Of 14 crystals of space group R3, I want the one whose effective electron mass is 0.306 mₑ, within 0.060 mₑ. Calculations with GLLB-SC in GPAW 26.7.0 are done for one candidate at a time. These calculations start from structures relaxed earlier with PBE. Earlier calculations already give the minimum direct gap for every candidate. These values are collected in the following table.

```
candidate,minimum direct gap (eV)
ZnCd5Se6,1.43
KLiTa2O6,4.97
AlGaIn2O6,4.04
AlGa2InO6,4.64
ZnCdSn2O6,2.91
Mg2ZrTiS6,2.37
Mg5ZnSe6,4.23
ZnSn5Se6,1.17
Ga5InN6,2.23
Ag6BiSbSe6,1.95
NaLiTaNbO6,5.64
LiNb2AgO6,4.82
Li2GeTeO6,3.52
Ge3Sn3N8,1.45
```

Among crystals of space group R3, the minimum direct gap and the effective electron mass have mostly risen together in earlier results: where the minimum direct gap is larger, the effective electron mass is usually larger. The search uses this as a guide.

The calculation for KLiTa2O6, the first candidate, gives 0.761 mₑ.

Too high, so I pick AlGaIn2O6, whose minimum direct gap is smaller at 4.04 eV. Its result is 0.280 mₑ.

This is the crystal that was looked for, so the search ends here.